For BiSbTe3 (single layer), we ask which biaxial strain in its plane gives a film height of 7.38 Å, with a tolerance of 0.01 Å, and answer it with MACE-MPA-0 runs in MACE. Runs can be performed at -0.75, 0, +0.75 and +1.5 %, but not at any intermediate setting.

The first calculation, at 0 %, yields 7.45 Å. The value is above the target. A second run at +0.75 % is needed to find the direction, and gives 7.38 Å. This lies within the tolerance, which completes the search.